A set substitution energy sought among point defects in crystals that contain indium

The question was which of 16 point defects in crystals that contain indium came to a substitution energy of -1.025 eV, within 0.100 eV. Candidates were calculated one after the other with PBEsol in the unnamed code. The change in volume per atom of each candidate was already known from earlier calculations:

| candidate | crystal structure | defect | change in volume (%) |
|---|---|---|---|
| GaIn3P4 | Cm | Ti-doped, cell of 32 atoms | -0.69 |
| AlGaIn2As2P2 | Cm | Zn-doped, cell of 32 atoms | -1.81 |
| Al2In5Sb3As4 | R3m | Ga-doped, cell of 42 atoms | 0.05 |
| Ca3InO | Pm-3m | Cd-doped, cell of 35 atoms | -0.52 |
| ScGa2InO6 | R3 | Al-doped, cell of 40 atoms | -1.77 |
| Ti2In5 | P4/mbm | Zr-doped, cell of 28 atoms | 1.31 |
| In2CS | P3m1 | Ti-doped, +1% biaxial strain in the (0001) plane, cell of 36 atoms | -0.83 |
| MgInAg2F7 | Imma | Al-doped, cell of 44 atoms | -2.72 |
| Sc2GaInN4 | P2_1/m | Pb-doped, cell of 32 atoms | 3.68 |
| InNi | P6/mmm | Ag-doped, cell of 36 atoms | -0.32 |
| InCuSe2 | I-42d | Cd-doped, cell of 32 atoms | -0.34 |
| Mg2InAgS4 | I-42m | Ga-doped, cell of 40 atoms | 0.29 |
| InSb | Cmcm | Hf-doped, cell of 24 atoms | -1.84 |
| ZnIn2SnAs4 | I-42m | P-doped, cell of 32 atoms | -0.68 |
| MnInO3 | P6_3/mmc | Cd-doped, cell of 30 atoms | 2.86 |
| In2AsN | P3m1 | C-doped, cell of 36 atoms | -0.24 |

Previous results for point defects in crystals that contain indium had shown that the substitution energy was mostly higher where the change in volume per atom was larger. This was used to pick candidates.

Started with Zr-doped Ti2In5, which gave -0.333 eV. Above target, so the search went to Ga-doped Mg2InAgS4, whose change in volume per atom of 0.29 % is smaller. Result: 2.454 eV. Against the rule of thumb, the value for Ga-doped Mg2InAgS4 moved further from the target. So the change in volume per atom was not the only factor, and the search continued. Since the value was too high, the next candidate needed a smaller change in volume per atom. Al-doped MgInAg2F7, at -2.72 %, was run and gave -4.304 eV. From a straight line through the last two points, the target lay at a change in volume per atom of about -1.26 %. Ti-doped In2CS, at -0.83 %, was the closest match left, and it gave -0.963 eV. Its result lay within the tolerance, so this was the crystal looked for. The search ended after four runs.